Which of the point defects in crystals that contain oxygen has the wanted defect formation energy

So here's the problem: of 11 point defects in crystals that contain oxygen, which one has a defect formation energy of −2.9 eV, to within 0.6 eV? We'll compute the defect formation energy one candidate at a time, with PET-OMat-S+D3(BJ) in UPET 0.3.1. So before starting, here is the maximum shift of a host atom of each candidate, as found in earlier calculations.

| candidate | crystal structure | defect | max. shift of a host atom (Å) |
|---|---|---|---|
| HfSn3O8 | C222 | Sn vacancy (site 2 of 2), cell of 35 atoms | 0.44 |
| Mg3ZnO4 | C2/m | Zn vacancy, cell of 31 atoms | 0.11 |
| Rh2O3 | R-3c | O vacancy, cell of 39 atoms | 0.14 |
| RbBe2BO3F2 | R32 | Be vacancy, cell of 35 atoms | 0.37 |
| ZrHf2TiO8 | C2/m | Ti-on-Hf antisite, cell of 36 atoms | 0.17 |
| MgZn3O4 | P-43m | Mg-on-Zn antisite, cell of 32 atoms | 0.02 |
| Al2GaInO6 | R3 | Al-on-In antisite, cell of 40 atoms | 0.23 |
| Li3AlGa2O6 | C2/m | Ga-on-Li antisite (site 2 of 2), cell of 36 atoms | 0.14 |
| TaNbAl2N4O2 | P1 | N vacancy (site 4 of 4), cell of 29 atoms | 0.25 |
| CaHfO2F2 | R3m | Ca vacancy, cell of 23 atoms | 0.42 |
| Li2TaNbO6 | R3 | Ta vacancy, cell of 39 atoms | 0.46 |

The choice is guided by earlier results for point defects in crystals that contain oxygen, in which a larger maximum shift of a host atom mostly came with a higher defect formation energy.

First we calculate the Ca vacancy in CaHfO2F2. The result is 10.0 eV.

Too high. We go to a smaller maximum shift of a host atom and take the Zn vacancy in Mg3ZnO4, whose maximum shift of a host atom is 0.11 Å. That gives 5.3 eV.

The value is above the target, so we move to the Mg-on-Zn antisite in MgZn3O4, with its smaller maximum shift of a host atom of 0.02 Å. It gives −2.5 eV.

Since the result is within the tolerance of the target value, this is the crystal we wanted.